For Cu2GeSe3 (Imm2), the aim is a volume per atom of 21.95 Å³, within 0.02 Å³. The question is what biaxial strain in the (001) plane gets there, and HSE06 calculations in the unnamed code answer it. Runs are possible at -1, -0.5, 0, +0.5 and +1 %, and at no other settings.

A first calculation is made at 0 %. It returns 21.86 Å³. It is well established that stretching a crystal usually gives it more volume. Given that the current value is too low, +0.5 % is the natural next choice, and it yields 21.94 Å³. Close enough: the search is complete.